At which biaxial strain in the (001) plane does the volume per atom of ZrSnPb2O6 (Pmm2) reach 14.372 Å³, within 0.030 Å³? I answered this with r2SCAN calculations in the unnamed code. I have -1, 0, +1 and +2 % to choose from when setting up runs, and nothing in between.

The first run, at 0 %, gives 14.208 Å³.

The result so far is too low. Since stretching a crystal usually gives it more volume, I moved to +1 %, which gives 14.377 Å³.

This lies within the tolerance, which ends the search after two runs.